We want to know at what biaxial strain in the (100) plane the effective hole mass of Ta2O5 (Cmmm) comes to 2.190 mₑ, give or take 0.005 mₑ. To find out, we run r2SCAN in VASP. Calculations are limited to this set: -0.5, 0, +0.5 and +1 %.

We start at -0.5 % and get 2.095 mₑ. The first run, at the outermost setting, gave a value that is too low. With that, the search can only move in one direction. Next comes 0 %, with a result of 2.128 mₑ. Drawing a straight line through the last two results, the target lies near +0.94 %. The nearest available setting, +1 %, gives 2.187 mₑ. This is within the tolerance of the target, so the search stops here.

The following table gives each run mentioned so far, in the order in which it was made.

```
strain (%)  hole mass (mₑ)
-0.5                 2.095
0                    2.128
1                    2.187
```